Which of 13 crystals that contain tellurium has a maximum zone-centre phonon frequency without LO shift of 232.76 cm⁻¹, within 10.00 cm⁻¹? We calculated the maximum zone-centre phonon frequency without LO shift with vdW-DF-cx in SIESTA, one candidate at a time.

The candidates and their previously known mean atomic mass are as follows.

| candidate | mean atomic mass (u) |
|---|---|
| LiGaTe2 (I4/mcm) | 83.0 |
| InSnTe2 (P4/mmm) | 122.2 |
| InTe (P6_3/mmc) | 121.2 |
| KNaAl2Te4 (I422) | 78.3 |
| Al3CuP2Te2 (P-4m2) | 57.7 |
| GaSnTe2 (P4/mmm) | 110.9 |
| Sb2Te3 (R-3m) | 125.3 |
| Ga3InTe2Se2 (P3m1) | 92.1 |
| Ga2Te2Se (R-3m) | 94.7 |
| MoTeS (R3m) | 85.2 |
| HfSiTe (P4/nmm) | 111.4 |
| TaMoTe4 (Pm) | 131.2 |
| MgHgTeSe (R3m) | 107.9 |

Earlier results establish a tendency within crystals that contain tellurium: those with a higher mean atomic mass mostly have a lower maximum zone-centre phonon frequency without LO shift. The candidates were chosen with this in mind. For Sb2Te3, the first candidate, the calculation yields 165.36 cm⁻¹. The value lies below the target. The next candidate, GaSnTe2, has a lower mean atomic mass of 110.9 u and gives 101.97 cm⁻¹. The result for GaSnTe2 runs counter to the rule of thumb, and the mean atomic mass therefore cannot be the only consideration. As the result falls short of the target, we turned to a crystal with a lower mean atomic mass, namely LiGaTe2 (83.0 u), which yields 238.71 cm⁻¹. As this value matches the target within the tolerance, the search ends with this crystal, after three runs in total.